Here is how I searched 14 crystals that contain gallium for an elastic constant C12 of 150.5 GPa, to within 5.0 GPa. Each candidate was calculated separately with PBEsol in Quantum ESPRESSO.

Here is the formation energy for each candidate, taken from earlier calculations:

```
candidate              formation energy (eV/atom)
Al2GaP2N (I-4m2)                            -0.60
GaBPN (P3m1)                                -0.49
YGaCu2O4 (P-3m1)                            -1.78
Al2Ga2InP5 (I-4m2)                          -0.42
NbGaCo2 (P4/mmm)                            -0.24
ScAl2GaN4 (I-4)                             -1.27
GaInAs2 (P-4m2)                             -0.23
ScGaN2 (R3m)                                -1.09
AlGaBi2 (I-42d)                              0.08
GaSb (wurtzite)                             -0.11
ZrGaAu (half-Heusler)                       -0.59
Al2GaBN4 (I-42m)                            -1.10
ScAlGaN3 (P3m1)                             -1.16
YGaN2 (R-3m)                                -0.94
```

Earlier results for crystals that contain gallium show that those with a higher formation energy mostly have a lower elastic constant C12, so I used that to guide my choice. I started with Al2GaBN4, whose elastic constant C12 came out at 166.8 GPa. That was too high. I tried YGaN2 next, with a formation energy of -0.94 eV/atom, which is higher, and found 147.4 GPa. YGaN2 meets the target with 147.4 GPa. It took two runs.